Searching crystals that contain tungsten for a wanted minimum direct gap

Among 11 crystals that contain tungsten, I searched for one with a minimum direct gap of 1.56 eV, to within 0.02 eV, calculating candidates one by one with WC in GPAW 26.7.0. I used structures relaxed with PBE+D3(BJ) as input for these calculations. Below are the candidates with their known mean atomic mass.

```
candidate,structure,mean atomic mass (u)
WSeS,R3m,98.29
W4SeS7,Cm,86.56
WMoTeSe3,P3m1,107.38
W2TeSe3,P3m1,122.03
WTeSe,P-3m1,130.14
WMoSe2S2,P3m1,83.64
WMoSe4,P-6m2,99.28
WTeSe,R3m,130.14
WSeS,P-3m1,98.29
WMo3S8,P-6m2,60.68
W4TeS7,Cm,90.62
```

For crystals that contain tungsten, earlier results suggest that the minimum direct gap is mostly smaller when the mean atomic mass is higher. I pick the next candidate with this in mind.

The first candidate is WTeSe (P-3m1), and its minimum direct gap comes out as 1.34 eV. That is too low, so I take a crystal with a lower mean atomic mass: WMoTeSe3, with 107.38 u. It gives 1.33 eV. Against the rule of thumb, WMoTeSe3 takes the value further from the target. So the mean atomic mass is not the only factor, and the search continues. To bring the value up I go to a lower mean atomic mass: WMoSe2S2 at 83.64 u gives 1.43 eV. The value falls short, so the next candidate is WMo3S8, with the lower mean atomic mass of 60.68 u. I get 1.56 eV. This crystal meets the target within the tolerance, and I stopped after four runs.